Selection of a crystal from crystals of space group R3m by its minimum direct gap

Target: a minimum direct gap of 2.394 eV, within 0.090 eV. Candidates: 11 crystals of space group R3m. Each is calculated in turn with optB86b-vdW in VASP. Structures were not relaxed in this step. They had been relaxed beforehand with PBE.

The following table gives each candidate with its mean atomic mass, known beforehand.

| candidate | mean atomic mass (u) |
|---|---|
| BaMgTeS | 80.32 |
| SnC | 65.36 |
| HfC | 95.25 |
| BaMgTeSe | 92.05 |
| SiC | 20.05 |
| BaMgTeO | 76.31 |
| ZrC | 51.62 |
| Sc4GaN5 | 31.96 |
| Y4GaN5 | 49.54 |
| MgAlInO4 | 32.87 |
| Al4GaN5 | 24.77 |

For crystals of space group R3m, earlier results link the mean atomic mass to the minimum direct gap. A higher mean atomic mass mostly means a smaller minimum direct gap. Candidates are chosen accordingly.

1. First, ZrC is tried. Its minimum direct gap is 0.726 eV.
2. The value lies below the target. So the next candidate should have a lower mean atomic mass. SiC is chosen, at 20.05 u. Its result is 3.140 eV.
3. A linear estimate from the last two results gives a mean atomic mass of about 29.81 u. The closest remaining candidate is Sc4GaN5, with 31.96 u. Its result is 2.379 eV.

The tolerance is met. This crystal is the result of the search.